## Finding the biaxial strain in its plane at which GeBi2Te4 (single layer) reaches a target mean nearest-neighbour distance

We seek the biaxial strain in its plane at which the mean nearest-neighbour distance of GeBi2Te4 (single layer) reaches 3.0265 Å within 0.0020 Å, using calculations with PBEsol in the unnamed plane-wave code. Runs exist for 0, +1, +2 and +3 % and for no other setting.

At 0 %, the first run yields 3.0050 Å. +2 % is chosen next because the value is too low and stretching a crystal usually moves its atoms apart. It gives 3.0263 Å. With 3.0263 Å at +2 %, the target of 3.0265 Å is reached after two runs.